### A target maximum zone-centre phonon frequency without LO shift among crystals that contain cadmium

The task is to find, among 11 crystals that contain cadmium, a crystal whose maximum zone-centre phonon frequency without LO shift is 325.78 cm⁻¹ within 20.00 cm⁻¹. The calculations use MACE-MPA-0 in MACE 0.3.16. They are done one candidate at a time.

Each candidate's mean atomic mass is known in advance, as follows:

```
candidate    structure  mean atomic mass (u)
ZnCd2Se2S        I-4m2                 80.03
Mg2Cd4Se3S3      P-3m1                 69.28
NaCdAgSiS4         I-4                 49.95
Cd3As2            Ia-3                 97.41
Mg6ZnCdO8         C2/m                 28.23
LaCd2SbO6          R-3                 58.15
Mg4CdTeS4          R3m                 46.55
Mg2Zn3CdS6        P3m1                 45.79
ZnCdCu2O4           Cm                 46.11
ZnCd2HgSe4          Pm                100.83
Cd7Se5S2          R-3m                 88.99
```

The trend holds within crystals that contain cadmium. Earlier results link a higher mean atomic mass to a lower maximum zone-centre phonon frequency without LO shift in most cases. So the mean atomic mass guides the choice.

1. First candidate: NaCdAgSiS4, with a maximum zone-centre phonon frequency without LO shift of 467.30 cm⁻¹.
2. The last result is too high. So the next candidate has a higher mean atomic mass: ZnCd2Se2S, at 80.03 u. It gives 252.99 cm⁻¹.
3. Drawing a straight line through the last two results gives about 69.81 u for the mean atomic mass. Of those left, Mg2Cd4Se3S3 (69.28 u) is nearest: 332.83 cm⁻¹.

This is the crystal we wanted. No further candidates are needed.